# Searching crystals that contain silicon for a wanted density

Which of 9 crystals that contain silicon has a density of 7.645 g/cm³, within 0.100 g/cm³? We calculate the density for one candidate at a time, with PBEsol in SIESTA. Each candidate's mean atomic mass is already available:

```
candidate,mean atomic mass (u)
Ti4Si3Ge (Cmmm),44
NbNi2PtSi4 (Pm),65
Ca2SiSnP4 (I-4),44
RuSiO4 (Cmmm),32
Ti2NbVSi4 (Pmm2),44
ZrNi3Si3Ge (Pm),53
NbSiC2 (R3m),36
HfTiSiGe (Pm),82
LaCu2Si2 (I4/mmm),64
```

Earlier results for crystals that contain silicon show that those with a higher mean atomic mass mostly have a higher density. We use this to guide the choice.

Starting with RuSiO4, we get a density of 5.854 g/cm³. The result is below the target, so we move to a higher mean atomic mass. The crystal ZrNi3Si3Ge, at 53 u, gives 6.297 g/cm³. This lies below the target. A crystal with a higher mean atomic mass comes next, namely NbNi2PtSi4 (65 u), and the result is 7.670 g/cm³. That matches 7.645 g/cm³ closely enough, and we have found our crystal.